At what pressure does La2LuAl3O9 (Cmmm) get a mean nearest-neighbour distance of 2.0020 Å, within 0.0020 Å? Calculations with r2SCAN in VASP 6.6.1 answer that. Settings other than 0, 1.5, 3 and 6 GPa could not be run, so only those values are covered.

The first run, at 0 GPa, gives 2.0149 Å. Here the physics helps: pressure usually brings the atoms closer together. With the current value too high, the search moves to 3 GPa, giving 2.0063 Å. Since the change was in the right direction but too small, 6 GPa comes next, with 1.9979 Å. Neither 3 GPa nor 6 GPa gets within tolerance, although 2.0020 Å lies between their results and no setting sits between them. Best of the two is 6 GPa with 1.9979 Å. Linear interpolation suggests the target corresponds to about 4.5 GPa.